You vary the biaxial strain in the (001) plane for Li2GaRh (F-43m) until its density comes to 5.85 g/cm³ within 0.01 g/cm³. The calculations run in VASP with HSE12s. Only the settings -2.4, -1.2, 0, +1.2 and +2.4 % are available for runs.

You start at 0 % and obtain 5.93 g/cm³.

The current value is too high. From physics we know that stretching a crystal usually lowers its density, so +2.4 % is the sensible next choice. It yields 5.85 g/cm³. With this result the search is complete.